Choosing the strain along [010] under uniaxial stress that gives Ta5NbN6 (Cm) a target volume per atom

Let us find the strain along [010] under uniaxial stress at which Ta5NbN6 (Cm) reaches a volume per atom of 11.490 Å³, to within 0.010 Å³. We try settings one at a time, calculating each with VASP at the PBE level. The available settings are limited to -3, -2, -1 and 0 %.

The first run, at 0 %, gives 11.550 Å³. The value so far is too high. Since stretching a crystal usually gives it more volume, the next setting should be -2 %. It gives 11.425 Å³.

A straight line through the last two runs reaches the target at about -1.0 %. The nearest available setting is -1 %, and it gives 11.487 Å³. This is within the tolerance, so the search ends here.